### Search over pressure for a target density in WSiO5 (I4mm)

Calculations with PET-OMAD-S in UPET 0.3.1 were run to find the pressure that brings the density of WSiO5 (I4mm) to 4.73 g/cm³, within 0.01 g/cm³. Only the following settings are available for the runs: 0, 1.5, 3 and 6 GPa.

Starting at 0 GPa, the calculation yields 4.68 g/cm³.

Because pressure raises the density, a value that is too low calls for a move toward 1.5 GPa. The run there gives 4.73 g/cm³. This lies within the tolerance, and the search ends here.